The question for Pt2PbTeS2 (P-4m2) is at which biaxial strain in the (100) plane its volume per atom reaches 24.061 Å³, within 0.050 Å³. We answer it with PET-OMAD-S calculations in UPET 0.3.1. We can run the calculation at -0.8, 0, +0.8 and +1.6 %, but not at settings between these values.

The first run, at −0.8 %, gives 23.691 Å³. Our current value was too low. Physics helps here: stretching a crystal usually gives it more volume. That fixes the side of the next setting, +0.8 %, and the run there gave 24.174 Å³. With the target lying between the results at −0.8 % and +0.8 %, the next setting is 0 %, and it yields 23.918 Å³. The search ends without a match. The target, 24.061 Å³, falls between the results for the neighbouring settings 0 % and +0.8 %, and both lie outside the tolerance. We report +0.8 %, with 24.174 Å³, as the closest. A linear interpolation suggests the target would be reached at about +0.45 %.

For reference, all of these runs are collected in the following table in the order they were carried out.

| strain (%) | volume per atom (Å³) |
|---|---|
| −0.8 | 23.691 |
| 0.8 | 24.174 |
| 0 | 23.918 |